We look for the share of Nb replaced by Ta at which NbAlO4 (Cmmm) has a density of 5.54 g/cm³. A deviation of up to 0.10 g/cm³ is accepted. The calculations use PBEsol in VASP 6.6.1. We can run calculations at the following settings only: 0, 25, 50, 75 and 100 %.

At 0 %, the first run gives 4.94 g/cm³. The first run was made at a setting at one end of the range, and its value was too low, so only settings on one side remain. The next run therefore uses 50 %, which gives 6.11 g/cm³. Drawing a straight line through the last two results gives about 26 % for the target. The nearest setting available is 25 %. It yields 5.52 g/cm³. This is within the tolerance of the target. The search stops here.

Here is the complete list of runs described above. They appear in the order in which they were carried out.

| share replaced (%) | density (g/cm³) |
|---|---|
| 0 | 4.94 |
| 50 | 6.11 |
| 25 | 5.52 |